The search looks among 17 crystals of space group Cm for one with a maximum zone-centre phonon frequency without LO shift of 264.1 cm⁻¹ ± 20.0 cm⁻¹. Candidates are calculated one by one with PBEsol in VASP.

The candidates and their bulk moduli, as obtained in earlier calculations, are as follows.

| candidate | bulk modulus (GPa) |
|---|---|
| Ga4SbAs2P | 65.0 |
| Cd3TeSeS | 50.9 |
| Cd2MoSiO7 | 97.2 |
| Al2GaInSb4 | 50.5 |
| Mg6Te5Se | 38.1 |
| Mg2ZnHgSe4 | 51.8 |
| Al2GaIn3As3P3 | 68.8 |
| AlGaInSb3 | 49.2 |
| Mg2Zn3CdO6 | 127.9 |
| MgZnCd2S4 | 63.3 |
| Al2CdSnSb4 | 47.0 |
| AlIn5As6 | 57.0 |
| Ga3SbAsP | 66.8 |
| Zn2CdHgS4 | 67.5 |
| Al3InN4 | 181.3 |
| Sc2AlGaN4 | 215.6 |
| Mg2ZnCdS4 | 63.2 |

Earlier results for crystals of space group Cm show that those with a higher bulk modulus mostly have a higher maximum zone-centre phonon frequency without LO shift. This guides the choice of candidates.

For AlGaInSb3, the first candidate, the maximum zone-centre phonon frequency without LO shift comes out at 306.8 cm⁻¹.

That is too high, so a crystal with a lower bulk modulus comes next: Mg6Te5Se, with a bulk modulus of 38.1 GPa. It gives 279.2 cm⁻¹.

The search therefore ends: this is the crystal sought.